Goal: a density of 4.21 g/cm³ for MgScGaO4 (R3m), within 0.01 g/cm³, by tuning the biaxial strain in the (0001) plane. Calculations: PBEsol in VASP. For this, I am restricted to runs at -1.6, -0.8, 0, +0.8 and +1.6 %.

At -1.6 % the result is 4.35 g/cm³. So far the result is too high. I know that stretching a crystal usually lowers its density, so the next setting to try was -0.8 %. It gave 4.32 g/cm³. The linear estimate from the last two runs is about +2.13 %. I used +1.6 %, the closest setting, and got 4.21 g/cm³. That matches 4.21 g/cm³ within tolerance. Done.